The biaxial strain in the (0001) plane at which the density of Mo4Te2Se5S (P3m1) equals 7.22 g/cm³, to within 0.02 g/cm³, is found by calculations in GPAW 26.7.0 with PBE+D3(BJ). Admissible settings: -0.8, 0, +0.8 and +1.6 %. No intermediate values can be computed.

A first calculation at 0 % returns 7.25 g/cm³. The current result is too high. It is known that stretching a crystal usually lowers its density. The search therefore moves to +1.6 %, which yields 7.07 g/cm³.

Target bracketed by 0 % and +1.6 %. Next run at +0.8 %: 7.16 g/cm³. Result: no setting is within the tolerance. The target 7.22 g/cm³ is bracketed by the neighbours 0 % and +0.8 %, but both miss it. Closest: 0 %, with 7.25 g/cm³. Linear estimate for the target: about +0.27 %.